Tuning the density of TaNb5N6 (P-6m2) by biaxial strain in the (0001) plane

This search looks for the biaxial strain in the (0001) plane at which the density of TaNb5N6 (P-6m2) hits 9.13 g/cm³ to within 0.03 g/cm³, using PBE as implemented in GPAW 26.7.0. Calculations can be done at -1.2, 0, +1.2 and +2.4 %, and at no other setting.

Our first setting is 0 %. It gives 9.47 g/cm³.

Our last value was too high, and since stretching a crystal usually lowers its density, we know where to look next. The run at +1.2 % gives 9.30 g/cm³.

Drawing a straight line through the last two points puts the target near +2.4 %. So we go to +2.4 %, which gives 9.14 g/cm³.

The result lies within the tolerance, and we stop the search at this point.